# Searching crystals with the Heusler structure that contain silver for a target transverse speed of sound

The runs below search 8 crystals with the Heusler structure that contain silver for one with a transverse speed of sound of 2.46 km/s, within 0.03 km/s. Candidates are taken in turn, and each is calculated with PET-OMat-S in UPET 0.3.1. The following table lists the candidates together with their volume per atom, which earlier calculations had already provided.

| candidate | volume per atom (Å³) |
|---|---|
| TiAl2Ag | 16.4 |
| In2NiAg | 18.1 |
| Sc2CuAg | 18.8 |
| MgScAg2 | 19.3 |
| LiAlAg2 | 15.9 |
| Al2CoAg | 14.0 |
| TiGa2Ag | 16.8 |
| Al2NiAg | 14.1 |

Among crystals with the Heusler structure that contain silver, earlier results indicate that a larger volume per atom mostly goes with a lower transverse speed of sound, so the search was steered by the volume per atom of each candidate. For In2NiAg, the first crystal tried, the result is 1.31 km/s. The value falls short, so Al2CoAg is calculated next, as its volume per atom of 14.0 Å³ is smaller. This gives 2.46 km/s. This crystal is the one that was looked for, and the search stopped here.